**The hunt for a set shear modulus among crystals that contain aluminium**

Which of 11 crystals that contain aluminium has a shear modulus of 42.8 GPa, within 3.0 GPa? Calculations with PET-OMat-S in UPET 0.3.1, one candidate at a time, can find out. Each candidate's volume per atom has been calculated before, and the values are listed below.

```
candidate          volume per atom (Å³)
AlCo2Ir (Immm)                    12.57
AlCu2Ag (Heusler)                 14.03
AlGa5As3P3 (Cm)                   22.27
ScAl2GaN4 (P4mm)                   9.66
Li3Al2NiO6 (C2/m)                  8.39
Al4NiIrRu2 (R-3m)                 13.18
Al3In3Co2Ag2 (Pm)                 18.21
AlGa4Co5 (P4/mmm)                 11.90
TaAl2Ru3 (P4/mmm)                 14.45
AlGaIn3N5 (R3m)                   14.10
Al2Ga2InP5 (R3m)                  21.92
```

Earlier results for crystals that contain aluminium show that those with a larger volume per atom mostly have a lower shear modulus, which helps guide the choice.

To begin, TaAl2Ru3 is calculated. Its shear modulus is 112.3 GPa.

Too high, then. Next is Al2Ga2InP5, whose volume per atom of 21.92 Å³ is larger, and it yields 43.6 GPa.

That matches the target of 42.8 GPa, so this crystal is the one sought.